Which biaxial strain in the (001) plane brings the volume per atom of MgSeO4 (Cmcm) to 11.887 Å³, within 0.040 Å³, can be answered with PET-MAD-S 1.6 calculations in UPET, and that is what was done here. Runs are only possible at -1.5, 0, +1.5 and +3 %, so the answer has to come from one of those settings.

The first run, at +1.5 %, gives 12.354 Å³.

Because stretching a crystal usually gives it more volume, a result that is too high points toward 0 %. Running that setting gives 12.101 Å³.

Drawing a straight line through the two most recent points puts the target near -1.3 %, so the next run is at -1.5 %, the closest setting available, and it yields 11.888 Å³.

That meets the target within the tolerance, so we can stop here.

To keep track of everything, I have put all the runs in one table, in the order they were done.

| strain (%) | volume per atom (Å³) |
|---|---|
| 1.5 | 12.354 |
| 0 | 12.101 |
| -1.5 | 11.888 |